Among 10 crystals that contain hafnium, is there one whose formation energy comes to -0.62 eV/atom, within 0.10 eV/atom? The formation energy of each candidate is worked out in turn, using AM05 in SIESTA 5.4.2.

For each candidate, the volume per atom has already been calculated. Those values are as follows.

| candidate | volume per atom (Å³) |
|---|---|
| Hf3WSi2 (C2) | 17.0 |
| Hf5P5O2 (C2/m) | 16.1 |
| Ba2Hf4SnPbO12 (Pmm2) | 14.2 |
| Y2Hf2O7 (C2/m) | 16.0 |
| Hf2In2O7 (C2/m) | 15.2 |
| Y2ZrHf2Ti3 (Fmm2) | 22.0 |
| ZrHfTiMoSi8 (P2) | 14.6 |
| Sr2ZrHfS2O4 (I4/m) | 17.0 |
| Sr4Hf4Pb4BiAs (P1) | 28.5 |
| HfTiV2Se8 (Cmm2) | 22.0 |

Looking at earlier results for crystals that contain hafnium, a larger volume per atom generally comes with a higher formation energy. This trend, limited to crystals that contain hafnium, shapes the search.

Beginning with Sr4Hf4Pb4BiAs, we obtain a formation energy of -0.37 eV/atom.

That is too high, so the next candidate should have a smaller volume per atom: Y2ZrHf2Ti3, with 22.0 Å³. It gives 0.17 eV/atom.

The result for Y2ZrHf2Ti3 is further from the target than before, against the rule of thumb, which means the volume per atom does not tell the whole story. The search goes on regardless. Since the value is above the target, a crystal with a smaller volume per atom comes next. Hf3WSi2, whose volume per atom is 17.0 Å³, yields -0.66 eV/atom.

With that result, the search has found its crystal, after three runs.